This section asks what share of S replaced by Se brings the formation energy of CuAg2C3S3N3 (Cm) to 0.305 eV/atom. A tolerance of 0.006 eV/atom applies, and the calculations use PBEsol in VASP 6.6.1. The accessible settings are limited to 0, 33.3, 66.7 and 100 %.

The initial run is made at 100 % and gives 0.344 eV/atom. The first run used an extreme setting, and its value was too high. Only settings on one side therefore remain. The next run uses 33.3 %. It gives 0.262 eV/atom.

The last two runs define a straight line that meets the target at roughly 68 %. The setting 66.7 % lies closest to this. It gives 0.305 eV/atom. This result is within the tolerance. No further run is needed.